We calculate the mean nearest-neighbour distance of NbN (WC type) with PBE in Quantum ESPRESSO 7.5 at several values of the biaxial strain in the (0001) plane, and stop when it reaches 2.2341 Å within 0.0020 Å. At present the workflow accepts just the settings -4.5, -3, -1.5 and 0 %.

The first result is 2.1942 Å, at −4.5 %. The result so far is too low. Since stretching a crystal usually moves its atoms apart, the search moves to −3 %, which gives 2.2069 Å. The last two runs define a straight line that meets the target at roughly +0.2 %. We take 0 %, the nearest available setting, and obtain 2.2349 Å. The value is close enough to 2.2341 Å, so no further runs follow.